## Finding the share of Cd replaced by Hg that gives CdCN2 (R-3m) a target band gap

The question is at which share of Cd replaced by Hg the band gap of CdCN2 (R-3m) reaches 1.447 eV, within 0.080 eV. I answered it with SCAN+rVV10 calculations in VASP. The only settings I can do runs at are 0, 33.3, 66.7 and 100 %.

I started at 66.7 % and got 1.205 eV. This is below the target, but one run isn't enough to know where to go, so the second run was at 33.3 %, giving 1.591 eV. Between the neighbouring settings 33.3 % and 66.7 %, the result crosses 1.447 eV, yet both miss the tolerance. The best I have is 33.3 %, at 1.591 eV. If you draw a straight line between the two, it reaches 1.447 eV at about 46 %.